To find the strain along [0001] under uniaxial stress at which SiGe3 (P-6m2) has a minimum direct gap of 0.224 eV (within 0.020 eV), I did a series of r2SCAN runs with VASP 6.6.1. Bear in mind that the only settings available for runs are -2, -1, 0, +1 and +2 %.

The first run, at -1 %, gave 0.302 eV.

That is above the target. To see which way the value moves, a second run was needed, and at +1 % it gave 0.477 eV.

Going by a straight line through the two most recent runs, the target should lie near -1.9 %. I used the nearest available setting, -2 %, which gave 0.212 eV.

That falls within the tolerance, so no further runs were needed.

I've listed every run below in the order it was carried out.

\begin{tabular}{lr}
\hline
strain (\%) & minimum direct gap (eV) \\
\hline
-1 & 0.302 \\
1 & 0.477 \\
-2 & 0.212 \\
\hline
\end{tabular}